## Finding a crystal with a target mean nearest-neighbour distance among crystals that contain indium

Which of the 13 crystals that contain indium has a mean nearest-neighbour distance within 0.03 Å of 2.24 Å? I calculated the candidates in turn with PBE, using SIESTA 5.4.2. Each candidate's mean atomic mass, which was available beforehand, is given below.

\begin{tabular}{lr}
\hline
candidate & mean atomic mass (u) \\
\hline
ZnIn2Ge (Cmcm) & 91.9 \\
In4As3N (Cmmm) & 87.3 \\
Zr4In5Co2 (P2/m) & 96.1 \\
Cs2InBiBr6 (Fm-3m) & 106.9 \\
Sc2AlInO6 (Cm) & 32.8 \\
Sc3In2N5 (C2/m) & 43.5 \\
Zn2AlGa2InO8 (C2/m) & 38.6 \\
ScGa2InO6 (P-3m1) & 39.5 \\
In4BAs4P (I4mm) & 80.1 \\
YSc2In2N5 (Imm2) & 47.8 \\
GaIn2Sb2As (Imm2) & 103.0 \\
BaSrIn2O5 (Cm) & 59.4 \\
GaInP2 (Aem2) & 61.6 \\
\hline
\end{tabular}

Earlier results for crystals that contain indium show that those with a higher mean atomic mass mostly also have a larger mean nearest-neighbour distance, and this is used to guide the choice of candidates.

Starting with ScGa2InO6, the result is 2.01 Å. That is too low, so the next candidate should have a higher mean atomic mass: BaSrIn2O5, at 59.4 u. It gave 2.22 Å. The result agrees with 2.24 Å, which identifies this crystal as the one sought.